Our task is to find, among 9 crystals of space group C2, a crystal whose band gap equals 2.912 eV within 0.100 eV. Calculations with PBE in VASP 6.6.1 are carried out for one candidate at a time. The table below lists the mean nearest-neighbour distance of the candidates, as obtained in earlier calculations.

```
candidate,mean nearest-neighbour distance (Å)
Li4SiCO6,1.623
Sc6TaNbO14,2.026
Al2B3P5,2.069
SiGeSn2O8,1.748
In2Ag2SeS3,2.540
Mg10InTl,3.153
ZrTaSi2Ge2,2.646
TaNbAg2O6,2.003
Na4SiCO6,1.740
```

Since earlier results for crystals of space group C2 show that a larger mean nearest-neighbour distance mostly accompanies a smaller band gap, we let the mean nearest-neighbour distance guide the choice.

1. The first candidate is TaNbAg2O6. Its band gap comes out as 1.516 eV.
2. Since the value is too low, the next candidate should have a smaller mean nearest-neighbour distance. We choose Na4SiCO6 (1.740 Å), which gives 2.850 eV.

The value is within the tolerance of the target, and this crystal is the one sought.